We're looking among 14 films that contain gallium for one with an ionisation energy of 5.117 eV, give or take 0.050 eV. Each candidate is calculated with PBEsol in VASP, one after the other. From earlier calculations, we already know the band gap of each candidate:

```
candidate         crystal structure                     film  band gap (eV)
Ga5SbAs4(010)                    Cm                    4.1 Å           1.36
AlGaAsP(11-20)                 P3m1                    5.9 Å           0.93
GaN(10-10)                        –  14 Å, Ga at the surface           1.63
GaSb(10-10)                wurtzite                    7.5 Å           0.47
AlGa2SbAs2(100)               I-4m2                    8.2 Å           0.66
GaCl2(001)                     Pnna                    4.7 Å           4.02
GaCuS2(11-20)                  P3m1                    5.6 Å           0.88
Al3Ga2As3P2(010)                 Cm                    7.9 Å           1.09
GaInAsN(11-20)                    –   7 Å, As at the surface           0.18
AlGa4AsP4(11-20)                R3m                    5.8 Å           0.30
GaBN2(11-20)                   P3m1                    4.3 Å           1.47
AlGa2SbP2(11-20)                  –   8 Å, Sb at the surface           0.84
AlGa4As5(11-20)                 R3m                    6.0 Å           0.16
Al2Ga3P4N(11-20)                R3m                    5.6 Å           0.51
```

We can lean on what is known for films that contain gallium. There, those with a larger band gap have mostly shown a higher ionisation energy, and this guides the choice.

1. So we try GaN(10-10) first, and the ionisation energy is 5.759 eV.
2. The result is above the target, so we pick a crystal with a smaller band gap, namely Al2Ga3P4N(11-20) at 0.51 eV, and get 5.425 eV.
3. Too high. We go to a smaller band gap and take AlGa4As5(11-20), whose band gap is 0.16 eV. That gives 5.084 eV.

So this crystal is the match, and the search ends after three runs.